**Finding the pressure that gives Mg2ZnCdO4 (P3m1) a target density**

This search asks at which pressure the density of Mg2ZnCdO4 (P3m1) reaches 4.827 g/cm³, within 0.010 g/cm³. LDA calculations in VASP 6.6.1 answer it. A run is possible at 0, 1.5, 3 and 6 GPa, and at no setting in between or beyond.

The search begins at 6 GPa, which gives 5.040 g/cm³. The value so far is too high. Since pressure raises the density, the search moves to 3 GPa, which gives 4.940 g/cm³. A straight line through the two latest runs hits the target at roughly -0.4 GPa. At 0 GPa, the nearest available setting, the result is 4.833 g/cm³. With this result inside the tolerance, the search is complete.